Aim: find the biaxial strain in the (001) plane at which FeNi (P4/mmm) has a strain normal to the plane of 1.510 % (tolerance 0.100 %). Method: PBEsol, run in VASP 6.6.1. Possible settings for the runs: -1.5, -0.75, +0.75 and +1.5 % only.

Began at -0.75 % and got 0.747 %.

The result is too low, and a crystal that is stretched in a plane usually gets thinner across it. Moved to -1.5 % accordingly, which gives 1.484 %.

That meets the target of 1.510 % within tolerance. No further runs needed.